We are looking for a crystal with a Debye temperature of 561 K, give or take 10 K, among 9 crystals of space group Pm. Each candidate is calculated in turn with MACE-MPA-0, using MACE. Values of volume per atom already calculated for the candidates:

```
candidate     volume per atom (Å³)
Co3Ni3Pd2                     12.2
SiGeSn4N8                     15.1
ZrTi2NbSi4                    15.7
Zn6TeSe3S2                    23.4
TaNbV2O10                     13.6
GeSn2N4                       15.6
Ta4NbCr3C4                    12.5
Cu2Ag10Sn3Sb                  18.8
Be2AlGa3O8                    11.4
```

For crystals of space group Pm, earlier data show a lower Debye temperature mostly accompanying a larger volume per atom. That trend informs which candidate comes next.

1. The calculation for TaNbV2O10, the first candidate, gives 450 K.
2. Too low. Moving to a smaller volume per atom, we try Be2AlGa3O8 (11.4 Å³), which gives 555 K.

That is the one. Two runs in all.